### Searching crystals that contain germanium for a target mean nearest-neighbour distance

Which of these 11 crystals that contain germanium has a mean nearest-neighbour distance of 2.051 Å, within 0.040 Å? I calculated the mean nearest-neighbour distance with LDA in CP2K, one candidate at a time.

I had the mean atomic mass for every candidate beforehand. Here it is:

| candidate | mean atomic mass (u) |
|---|---|
| Si4Ge3Sn4C5 (P3m1) | 54 |
| Si4GeSn3 (Cm) | 68 |
| Ti2GeO6 (C222) | 29 |
| Si5GeC4 (R3m) | 26 |
| ScInGe2Te5 (P-3m1) | 105 |
| GeSnSb8Te14 (P2/m) | 123 |
| SiGe6Sn3 (R3m) | 82 |
| ZrGe3O8 (C2/m) | 36 |
| Si5Ge7 (Cm) | 54 |
| GeSiC2 (P-6m2) | 31 |
| Mg2Ge2AsP3 (C2) | 45 |

In earlier results for crystals that contain germanium, the mean nearest-neighbour distance is mostly larger when the mean atomic mass is higher. This trend guides the choice. I began with GeSnSb8Te14 and got 3.009 Å. Since the result is above the target, I picked Si4Ge3Sn4C5, with a lower mean atomic mass of 54 u. Its result is 2.070 Å. This is the crystal I was looking for, so the search ends here.